From a set of 11 crystals of space group C2, a crystal with a band gap of 3.58 eV, allowing a deviation of 0.10 eV, is to be found. Each candidate is calculated individually in GPAW 26.7.0 at the PBEsol level.

The formation energy of each candidate, known from earlier calculations, is listed below.

\begin{tabular}{lr}
\hline
candidate & formation energy (eV/atom) \\
\hline
Co3W2Mo3 & 0.1813 \\
HfTiGa2As2 & -0.5963 \\
YScN2 & -1.9150 \\
Li2Ga2TeSe3 & -0.8019 \\
Zn6TeSe3S2 & -0.6599 \\
YInSi2O7 & -2.7717 \\
WSnS5 & -0.2403 \\
AlIn4As3P2 & -0.2649 \\
Sc4ZnCdSe8 & -1.1317 \\
CaZrTa2O8 & -3.1222 \\
Ge4SnPb5C2 & 0.7251 \\
\hline
\end{tabular}

Candidates are selected using a trend found in earlier results for crystals of space group C2: those with a higher formation energy mostly have a smaller band gap.

1. The calculation of WSnS5 is carried out first and gives 0.21 eV.
2. This result is below the target, so a crystal with a lower formation energy is taken next: CaZrTa2O8, whose formation energy is -3.1222 eV/atom. It gives 3.52 eV.

The target is thereby met within the tolerance, and this crystal is taken as the one looked for.